We seek, among 9 crystals of three elements, a crystal with a density of 5.4 g/cm³. A deviation of 0.1 g/cm³ is accepted. Each candidate is calculated separately with PET-OMat-S+D3(BJ), using UPET.

We already know the mean atomic mass of all candidates. It is listed below.

```
candidate,structure,mean atomic mass (u)
SiH3F,P2_1/c,10.0
BaMg2Sb2,P-3m1,85.9
Mg3ZnO4,P4/mmm,25.3
CsGeBr3,cubic perovskite,89.1
KHgSb,P6_3/mmc,120.5
Si3Sn3N8,C2,39.5
ZrHf2Se6,P-3m1,102.4
BaBrF,P4/nmm,78.7
GaIn3Se4,Pm,91.3
```

Among crystals of three elements, a higher mean atomic mass mostly goes with a higher density. We use this to guide the search.

The first candidate is Mg3ZnO4. Its density comes out as 4.4 g/cm³.

The value is too low. A higher mean atomic mass is called for, so Si3Sn3N8 comes next (39.5 u). The result is 5.4 g/cm³.

With this result the target is met. The search ends here.